Here we search 10 crystals of two elements for a volume per atom of 35.87 Å³ within 0.70 Å³. We run GFN1-xTB calculations in tblite, one candidate after the other. Here are the candidates together with their known mean atomic mass.

```
candidate  structure  mean atomic mass (u)
V2N            P-31m                    39
RhRu7           Amm2                   101
Si7Sn           C2/m                    39
GeC            P-6m2                    42
Ti9Nb          P-6m2                    52
Ti2O3           Pnma                    29
GeSn            Imm2                    96
Ge5C           P-62m                    63
Ge3C              Cm                    57
AgI         wurtzite                   117
```

Earlier results for crystals of two elements suggest a trend: a higher mean atomic mass usually comes with a larger volume per atom. The choice of candidates follows this trend.

1. The search starts at RhRu7, and the volume per atom we obtain is 14.11 Å³.
2. The result is below the target, so the next candidate should have a higher mean atomic mass. We take AgI, whose mean atomic mass is 117 u, and get 35.98 Å³.

This crystal is the one we were looking for, since its result lies within the tolerance of the target.